## Target volume per atom for CsPbF3 (cubic perovskite), varying the biaxial strain in the (001) plane

This search looks for the biaxial strain in the (001) plane that brings the volume per atom of CsPbF3 (cubic perovskite) to 24.096 Å³, within 0.050 Å³, using PBE in VASP. The settings open to us are limited to -1.5, -0.75, 0, +0.75 and +1.5 %.

Starting at 0 %: 23.535 Å³. Current result too low, and stretching a crystal usually gives it more volume, so the search moves to +0.75 %. Result: 23.808 Å³. A straight line through the last two runs reaches the target at about +1.54 %. The nearest available setting is +1.5 %, which gives 24.087 Å³. This is within the tolerance, so the search ends.

Runs described so far, listed in the order made:

```
strain (%)  volume per atom (Å³)
0                         23.535
0.75                      23.808
1.5                       24.087
```